The search covers 8 crystals with the bcc structure, with a target Fermi velocity of 16.64 ×10⁵ m/s and a tolerance of 0.20 ×10⁵ m/s. The Fermi velocity of one candidate at a time is calculated with r2SCAN+D3(BJ) in VASP.

The table lists the volume per atom of the candidates, as obtained in earlier calculations.

```
candidate  volume per atom (Å³)
Li                         20.3
Ag                         17.0
Sb                         26.2
Bi                         30.3
K                          74.1
Pb                         30.2
Al                         15.8
Ca                         42.5
```

Among crystals with the bcc structure, those with a larger volume per atom have mostly had a lower Fermi velocity in earlier results, and the search uses this as a guide.

First, K is calculated. Its Fermi velocity is 9.02 ×10⁵ m/s. The value lies below the target, so Ca, whose volume per atom is smaller at 42.5 Å³, is calculated next. It gives 4.15 ×10⁵ m/s. With Ca, the result moved away from the target instead of toward it. The volume per atom evidently does not account for everything, and the search continues. Since the value falls short of the target, a crystal with a smaller volume per atom is chosen next. This is Al, at 15.8 Å³, which gives 16.72 ×10⁵ m/s. This crystal therefore meets the criterion, and the search stops after three runs.